**Tuning the lattice parameter c of Al2AsP (P-4m2) by share of Al replaced by Ga**

At which share of Al replaced by Ga does Al2AsP (P-4m2) have a lattice parameter c of 5.5290 Å? Tolerance 0.0006 Å. Runs use LDA in CP2K. Settings are limited to 0, 25, 50 and 75 %. Other values cannot be run.

Started at 75 %. Result: 5.5199 Å. The value from the first run was too low. That run was already at an end of the available settings. So the search moves to the one side left. Next is 50 %, with 5.5264 Å. Good direction. Not enough. Tried 25 %: 5.5277 Å. By a straight line through the last two points, the target lies at about 0 %. The run at 0 %, the closest setting available, gives 5.5307 Å. 0 % and 25 % are neighbours, and the target of 5.5290 Å falls between their results. Neither is close enough. The search ends without a match. Best is 25 %, at 5.5277 Å. Linear interpolation gives about 14 % for the target.